## Finding the biaxial strain in the (001) plane that gives Ni6PtIrSi8 (Pm) the wanted strain normal to the plane

The question is at which biaxial strain in the (001) plane the strain normal to the plane of Ni6PtIrSi8 (Pm) reaches 3.00 %, within 0.30 %. We answer it with PET-OMat-S calculations in UPET 0.3.1. We can only run the calculation at a fixed set of settings, namely -2.4, -1.2, +1.2 and +2.4 %.

At +2.4 %, the first calculation comes out at −2.59 %.

The value so far is too low. We know that a crystal that is stretched in a plane usually gets thinner across it, so the next setting should lie on the side that corrects this. That points to −1.2 %, which gives 1.41 %.

If we draw a straight line through the last two runs, it reaches the target at about −2.6 %. The nearest setting we can use is −2.4 %, and that gives 2.85 %.

That is within the tolerance, so the search ends here, after three runs.